### Pr2TiAlO6 (R-3): locating a target volume per atom as a function of strain along [0001] under uniaxial stress

A target volume per atom of 11.589 Å³ for Pr2TiAlO6 (R-3), within 0.005 Å³, is approached by varying the strain along [0001] under uniaxial stress, with each run computed using SevenNet-l3i5 in SevenNet 0.13.0. Runs could be performed at -1, -0.5, 0, +0.5 and +1 % only.

An initial run at 0 % yields 11.638 Å³. The current value was too high. Given that stretching a crystal usually gives it more volume, a run at -0.5 % was carried out, and 11.613 Å³ was found. A straight line through the last two runs reaches the target at about -0.98 %. The nearest available setting, -1 %, gives 11.587 Å³. The target of 11.589 Å³ is thus met within the tolerance, and no further runs were required.